Which of 11 crystals of space group Pmm2 has a maximum zone-centre phonon frequency without LO shift of 603.3 cm⁻¹, within 10.0 cm⁻¹? The search answers this by calculating one candidate at a time with r2SCAN in VASP 6.6.1. The table below lists the known mean atomic mass of each candidate.

```
candidate   mean atomic mass (u)
VCd2SbAs4                   87.2
TaCd2SbAs4                 103.4
NbCd2SbAs4                  92.4
TaWN2                       98.2
BaHf2PbO6                   79.8
Si4Ge3Sn                    56.1
Cd4Te3S                    108.1
BaPbPBr                    113.9
Ag3Sb                      111.3
TiMoN2                      43.0
WMoN2                       77.0
```

The choice of candidates is guided by earlier results. For crystals of space group Pmm2, those with a higher mean atomic mass mostly have a lower maximum zone-centre phonon frequency without LO shift. The search starts with BaHf2PbO6. The result is 744.4 cm⁻¹. Too high a value calls for a higher mean atomic mass. The next candidate is TaWN2, at 98.2 u. The result is 603.5 cm⁻¹. The result matches the target of 603.3 cm⁻¹ within the tolerance. The search ends with this crystal.